## A crystal with a given bulk modulus among crystals of space group Cmmm

Task: find which of 10 crystals of space group Cmmm has a bulk modulus of 146 GPa within 4 GPa, calculating the bulk modulus with MACE-MPA-0 in MACE 0.3.16 for one candidate at a time.

Volume per atom for each candidate, from earlier calculations:

| candidate | volume per atom (Å³) |
|---|---|
| In3Ni2Ag | 19.415 |
| In3Ni2Au | 19.397 |
| MgSb2O6 | 11.785 |
| In3Ni2Cu | 18.087 |
| CrW2O9 | 14.942 |
| Zn4Ni3Ag | 13.092 |
| Fe5Pt2Os | 13.255 |
| Mg5CuO6 | 9.643 |
| Mg3ZnO4 | 9.759 |
| TiTa2NbO8 | 11.766 |

In earlier results for crystals of space group Cmmm, volumes per atom and bulk moduli mostly move in opposite directions, a larger volume per atom going with a lower bulk modulus. This guides the choice.

1. Zn4Ni3Ag comes first and yields 120 GPa.
2. The result is too low. MgSb2O6, with the smaller volume per atom of 11.785 Å³, follows and gives 148 GPa.

So this crystal is the one sought.